### Choice of strain along [001] under uniaxial stress for a required minimum direct gap in GaBiO3 (C2/m)

We need the strain along [001] under uniaxial stress that brings the minimum direct gap of GaBiO3 (C2/m) to 2.831 eV, within 0.009 eV. Runs are made with HSE06@PBE in GPAW. Before these calculations, the structures were relaxed with PBE. The calculations cover -0.8, 0, +0.8 and +1.6 %. No other settings are available.

Start at 0 %. Result: 2.781 eV. That is too low. One run does not show which way to go, so a second run is made at +1.6 %. It gives 2.914 eV. By a straight line through the last two results, the target lies at about +0.60 %. Closest setting: +0.8 %. It gives 2.829 eV. This is within the tolerance. The search ends after three runs.